At which strain along [100] under uniaxial stress does the mean nearest-neighbour distance of LaYSc2O6 (Cm) reach 2.0990 Å, within 0.0006 Å? Calculations with PET-OMAD-S in UPET answer this. Runs can only be done at 0, +0.75, +1.5 and +2.25 %.

The first setting is +0.75 %, and it gives 2.1010 Å.

The result is too high, but a single run does not show the direction. The next run, at 0 %, gives 2.1040 Å.

A straight line through the last two points crosses the target at about +1.25 %. Of the available settings, +1.5 % is nearest. It gives 2.0978 Å.

The target of 2.0990 Å lies between the results for +0.75 % and +1.5 %, which are neighbouring settings. Neither result is within the tolerance. The closer one is +1.5 %, with 2.0978 Å. A straight line between the two results reaches the target at about +1.22 %.